### Matching a wanted electron affinity within a set of single layers that contain sulfur

Here we have 9 single layers that contain sulfur. We want one whose electron affinity is 5.1 eV, give or take 0.1 eV. The runs use WC in GPAW, one candidate at a time. Before these calculations, all structures had been relaxed with r2SCAN. For each candidate, earlier calculations provide the band gap. The following table collects them.

| candidate | band gap (eV) |
|---|---|
| ZrSn2Se5S | 0.4 |
| Sc2Pb2S5 | 0.6 |
| W2MoTe2Se2S2 | 1.4 |
| ZrHfS4 | 1.1 |
| Sc2Ge2S5 | 0.9 |
| ZrSn2S6 | 0.9 |
| HfSn3Se2S6 | 0.5 |
| Sn2SeS3 | 1.0 |
| Hf2SeS3 | 1.0 |

Among single layers that contain sulfur, a larger band gap mostly goes with a smaller electron affinity. Earlier results show this. It guides our choice. First we calculate HfSn3Se2S6. Its electron affinity is 5.8 eV. The result is too high. A crystal with a larger band gap should help. We choose Sc2Ge2S5, at 0.9 eV, and get 5.1 eV. With this crystal the search is complete.